This brief seeks the biaxial strain in the (111) plane that brings the density of Fe5Co3 (Im-3m) to 8.061 g/cm³ within 0.030 g/cm³, using CHGNet 0.3.0 in the chgnet package. The available settings are limited to -3, -1.5, 0, +1.5 and +3 %.

First run: 7.901 g/cm³ at +3 %. Because stretching a crystal usually lowers its density, a value that is too low points towards 0 %. That setting yields 8.244 g/cm³. The straight line through the two most recent runs meets the target at about +1.6 %. At +1.5 %, the nearest setting, the result is 8.070 g/cm³. That is close enough to 8.061 g/cm³, and the search finishes here.

The table below gives every run, in chronological order.

| strain (%) | density (g/cm³) |
|---|---|
| 3 | 7.901 |
| 0 | 8.244 |
| 1.5 | 8.070 |